The task is to find the biaxial strain in the (001) plane at which NiPd2PtGe4 (Pm) has a density of 10.667 g/cm³, within 0.020 g/cm³. The calculations are carried out with PBEsol in the unnamed plane-wave code. The runs are restricted to -4.5, -3, -1.5 and 0 %, and no other settings can be used.

The first run, at -3 %, gives 10.565 g/cm³. Our value is too low. It is known that stretching a crystal usually lowers its density, so the search continues with -4.5 %. This gives 10.675 g/cm³. The target of 10.667 g/cm³ is met within the tolerance, and the search ends here.